Search among 9 crystals that contain oxygen for an effective electron mass of 0.750 mₑ, tolerance 0.020 mₑ. Each candidate run separately with PBEsol+D3 in SIESTA. Earlier calculations give the minimum direct gap of each candidate. They are listed below.

\begin{tabular}{lrr}
\hline
candidate & structure & minimum direct gap (eV) \\
\hline
CaSi2O5 & C2/c & 5.204 \\
AlGaCu2O4 & P-3m1 & 2.098 \\
NaClO3 & P2\_1/m & 4.749 \\
La2SO2 & P-3m1 & 3.356 \\
Ba4As2O & I4/mmm & 0.736 \\
KLaSn2O6 & I-42m & 1.380 \\
BaSrO4 & I422 & 2.518 \\
LiIO4 & I4\_1/a & 1.014 \\
SrCaO4 & I422 & 2.926 \\
\hline
\end{tabular}

Earlier results on crystals that contain oxygen: minimum direct gap and effective electron mass mostly rise together. A larger minimum direct gap usually means a larger effective electron mass. This guides which candidate to try. Run 1 is BaSrO4. Its effective electron mass comes out at 0.578 mₑ. Too low a result points to a larger minimum direct gap, and La2SO2, at 3.356 eV, is calculated next, yielding 0.911 mₑ. Linear estimate for minimum direct gap: 2.951 eV. SrCaO4 is closest among those left, with 2.926 eV. Value 0.737 mₑ. That matches the target of 0.750 mₑ. This is the crystal we looked for.